# Dependence of the band gap of Au2S (Pn-3m) on pressure

Using rSCAN in VASP 6.6.1, we search for the pressure at which Au2S (Pn-3m) has a band gap of 2.335 eV, to within 0.010 eV. Calculations are available only at 0, 1, 2 and 4 GPa.

A first run at 0 GPa returns 2.438 eV.

The first run sat at the edge of the available settings and exceeded the target. The search therefore moved inward to 2 GPa, where the result was 2.334 eV.

With this, the search for 2.335 eV is complete after two runs.

Between the runs, interpolation gives about 1.98 GPa for a value of exactly 2.335 eV.